### Finding the strain along [1-100] under uniaxial stress that gives HfSiC2 (P3m1) a target minimum direct gap

We ask at which strain along [1-100] under uniaxial stress the minimum direct gap of HfSiC2 (P3m1) reaches 1.250 eV, within 0.010 eV. We answer this with PBE calculations in CP2K 2026.2. Calculations are available only at -2.4, -1.6, -0.8 and 0 %.

We begin with -1.6 %, which gives 1.310 eV.

This value is too high. One run does not show the direction, so we try -2.4 %. It gives 1.254 eV.

The search is complete after two runs, as this result lies within the tolerance.